**The biaxial strain in the (11-20) plane at which Ru4SiGe3 (R3) has the wanted mean nearest-neighbour distance**

Goal: find the biaxial strain in the (11-20) plane at which Ru4SiGe3 (R3) has a mean nearest-neighbour distance of 2.4539 Å (±0.0006 Å). All runs used PBE in GPAW 26.7.0. Runs are only available at -2, -1, 0, +1 and +2 %.

I started at 0 % and got 2.4440 Å. Stretching a crystal usually moves its atoms apart. With the current value too low, that points to +2 %, and the run there gives 2.4558 Å. The target is bracketed by 0 % and +2 %. At +1 %, between them, the result is 2.4526 Å. +1 % and +2 % sit next to each other and their results straddle 2.4539 Å, but both fall outside the tolerance. The nearer one is +1 %, at 2.4526 Å. A linear estimate between them gives roughly +1.4 %.